In this exercise we search among 8 crystals of space group Pm-3m that contain carbon for one whose degree of spin polarisation near the Fermi level is 56.9 % within 0.9 %. Each candidate is calculated in turn with PBEsol in FLEUR. We start from structures that had already been relaxed with PBE.

Each candidate is listed below together with its mean atomic mass, which is known beforehand.

```
candidate  mean atomic mass (u)
Mn3InC                    58.33
Mn3AlC                    40.76
Mn3SnC                    59.11
Co3PbC                    79.20
Mn3GaC                    49.31
ZnFe3C                    48.99
AlFe3C                    41.31
GaFe3C                    49.85
```

Earlier results for crystals of space group Pm-3m that contain carbon show that mean atomic mass and degree of spin polarisation near the Fermi level mostly move in opposite directions, so that a higher mean atomic mass tends to go with a smaller value of degree of spin polarisation near the Fermi level. We use this to guide the choice among the candidates.

The first candidate is Mn3SnC, and its degree of spin polarisation near the Fermi level comes out as 34.8 %. That falls short, so we pick a candidate with a lower mean atomic mass, namely AlFe3C (41.31 u), which yields 57.4 %. With this result the search ends, since the crystal matches the target of 56.9 %.